Target for PbTe (rock salt): volume per atom of 35.53 Å³, tolerance 0.02 Å³. The setting varied is strain along [111] under uniaxial stress. Calculations use SevenNet-0 in SevenNet 0.13.0. The available settings are 0, +1.2, +2.4 and +3.6 %, and no others can be run.

The first calculation, at +3.6 %, returns 35.77 Å³.
Current result: too high. Because stretching a crystal usually gives it more volume, +2.4 % is the setting to try next. The run gives 35.65 Å³.
The last two runs put the target at about +1.2 % on a straight line. The closest setting, +1.2 %, gives 35.53 Å³.
This is within tolerance of the target, so the search ends.